Which of 9 crystals that contain germanium has a band gap of 0.682 eV, within 0.060 eV? We calculate the band gap one candidate at a time with HSE06 in VASP. The crystal structures were relaxed beforehand with r2SCAN+rVV10. For all candidates, the mean atomic mass is available beforehand:

| candidate | structure | mean atomic mass (u) |
|---|---|---|
| GeSn3O6 | R3 | 52.5 |
| GeTe | R3m | 100.1 |
| GeSnTe4 | P-3m1 | 117.0 |
| Sc2Ge2O5 | P-3m1 | 35.0 |
| Ge2TeSe | Pmn2_1 | 88.0 |
| Ge4TeSe3 | P2_1/m | 81.9 |
| GaGe2SbTe5 | R3m | 108.3 |
| Ge3Sb2Te4Se2 | R3m | 102.7 |
| Ge2TeSe | P2_1/m | 88.0 |

Guided by earlier results for crystals that contain germanium, in which the band gap is mostly smaller where the mean atomic mass is higher, the search proceeds accordingly. Starting with Ge2TeSe (P2_1/m), we obtain a band gap of 0.948 eV. The value is too high. Next comes GeTe, with a higher mean atomic mass of 100.1 u, giving 0.716 eV. The search concludes with this crystal, which matches the target.